Determination of the thickness of a film with (11-20) faces that gives MgZn2CdS4 (P3m1) the required electron affinity

This section describes a search for the thickness of a film with (11-20) faces that brings the electron affinity of MgZn2CdS4 (P3m1) to 3.433 eV, within 0.020 eV. All runs use PBEsol in the unnamed plane-wave code. Calculations are available only at the following settings: 3.9, 5.9, 7.8 and 9.8 Å.

The search begins at 7.8 Å, where the result is 3.716 eV.

This is too high. Since a single run does not show in which direction to move, a second run is made at 3.9 Å, giving 3.421 eV.

The deviation from 3.433 eV is within the tolerance. The search is therefore complete after two runs.